Which of the films that contain titanium has the wanted density of states near the Fermi level

We search 9 films that contain titanium for one with a density of states near the Fermi level of 1.254 states/eV per atom, within 0.030 states/eV per atom. Each candidate is calculated separately with PBEsol in the unnamed code.

We already have the mean nearest-neighbour distance of every candidate from earlier calculations. The table shows them.

| candidate | crystal structure | film | mean nearest-neighbour distance (Å) |
|---|---|---|---|
| TiNi8Si2Ge(010) | – | 10 Å, Ti at the surface | 2.304 |
| Ti3Sn(10-11) | P6_3/mmc | 10.3 Å | 2.736 |
| HfTi(010) | Cm | 6.1 Å | 2.814 |
| TiNiGe2(100) | Pmn2_1 | 3.9 Å | 2.433 |
| Ti2MoGe2(100) | P4/mbm | 13.2 Å | 2.548 |
| TiAl(010) | C2/m | 7.3 Å | 2.670 |
| TiW2CN2(11-20) | P-6m2 | 7.2 Å | 2.071 |
| LaTiGe2(001) | Cmcm | 6.2 Å | 2.707 |
| TiTa2Nb2N5(100) | C2/m | 10.4 Å | 2.084 |

Among films that contain titanium, mean nearest-neighbour distance and density of states near the Fermi level mostly rise together: a larger mean nearest-neighbour distance tends to mean a higher density of states near the Fermi level. This guides our choice.

We calculate Ti2MoGe2(100) first and get 0.711 states/eV per atom. Below target. HfTi(010) has a larger mean nearest-neighbour distance, 2.814 Å, and gives 1.259 states/eV per atom. That is the crystal we were after. The search ends.